The question here is which biaxial strain in the (001) plane brings the density of MoSiC (I4mm) to 6.132 g/cm³ within 0.020 g/cm³, and we address it with PBE in VASP 6.6.1. Because the runs could be performed only at -1.6, -0.8, 0 and +0.8 %, the search for the wanted value is restricted to these settings.

The first run, at -1.6 %, gives 6.475 g/cm³.

The value so far was too high. Because stretching a crystal usually lowers its density, the next run used -0.8 %, which gave 6.386 g/cm³.

From the last two runs, a linear estimate puts the target at roughly +1.48 %. At +0.8 %, the closest setting available, the result is 6.133 g/cm³.

After three runs, the setting +0.8 % gives 6.133 g/cm³, which meets the target of 6.132 g/cm³.